Which of the crystals that contain germanium reaches the wanted Debye temperature

Calculations with PET-OMat-S in UPET are used to find which of 10 crystals that contain germanium has a Debye temperature of 397 K. Candidates are taken one by one, and a deviation of up to 6 K is accepted. The mean atomic mass is already known for every candidate:

\begin{tabular}{lr}
\hline
candidate & mean atomic mass (u) \\
\hline
Rh3Ge (Cu3Au type) & 95.3 \\
Mo2SiGe3 (Pm) & 73.0 \\
NiRuGe2 (Pmc2\_1) & 76.3 \\
NiIrSiGe (Pmn2\_1) & 87.9 \\
Si7Ge8C (Cm) & 49.4 \\
HfGeN2 (C2/m) & 69.8 \\
Co2AuPdGe4 (Pm) & 89.0 \\
TiTaSi2Ge2 (F222) & 71.7 \\
MnFeGe4 (I422) & 66.9 \\
ZrCoGe2 (Pmc2\_1) & 73.9 \\
\hline
\end{tabular}

Earlier results for crystals that contain germanium show that those with a higher mean atomic mass mostly have a lower Debye temperature. This guides the choice of the next candidate.

The first candidate is TiTaSi2Ge2. Its Debye temperature comes out as 478 K.

Since the value is too high, Co2AuPdGe4 is chosen next for its higher mean atomic mass, 89.0 u. It gives 283 K.

A linear estimate through the last two points gives a mean atomic mass of about 78.9 u. The nearest candidate still untried is NiRuGe2, at 76.3 u, and it gives 396 K.

This crystal is the one that was looked for, and the search ends after three runs.